This section describes a search among 13 crystals that contain hafnium for one whose effective electron mass equals 0.36 mₑ, within 0.04 mₑ. Each candidate is calculated individually with mBJ in VASP 6.6.1. Prior to these calculations, all structures were relaxed with PBE. Values of the band gap from earlier calculations are available for each candidate and are shown in the table below.

| candidate | structure | band gap (eV) |
|---|---|---|
| Hf3Si2Ge2SnO16 | Pmm2 | 3.309 |
| HfCd2SnO6 | R3 | 3.179 |
| ZrHfO4 | Pban | 5.450 |
| HfGeO4 | P-4m2 | 2.488 |
| Sr3Zr2HfO9 | P4/mmm | 4.364 |
| Mg2HfGeO6 | R3 | 5.679 |
| HfSnO4 | Cmmm | 3.917 |
| Li2HfO3 | C2/c | 6.066 |
| ZrHfTiGeO8 | Pmmm | 2.889 |
| HfO2 | rutile | 5.596 |
| BaSrHf2O6 | I-42m | 5.292 |
| ZrHf2SnO8 | I-42m | 4.978 |
| HfSi4GeN8 | Pm | 3.813 |

Earlier results for crystals that contain hafnium show that those with a larger band gap mostly have a larger effective electron mass. This relation is used to guide the choice of candidates.

Starting with ZrHfO4, the result obtained is 1.27 mₑ. The target has been exceeded, which calls for a smaller band gap. The next candidate is HfGeO4, with 2.488 eV, and the result is 0.36 mₑ. This crystal is therefore the one sought, and the search ends after two runs.